Search over pressure for a set lattice parameter b in AlIn3Cu4O8 (P2/m)

Calculations with r2SCAN, run in VASP, are used to find the pressure at which AlIn3Cu4O8 (P2/m) has a lattice parameter b of 3.162 Å to within 0.003 Å. No settings other than 0, 2, 4 and 6 GPa are available for calculation.

The first run, at 0 GPa, gives 3.183 Å. 2 GPa is chosen next because the value is too high and pressure usually shortens the lattice parameters. It gives 3.162 Å. That is close enough to 3.162 Å, and the search finishes here.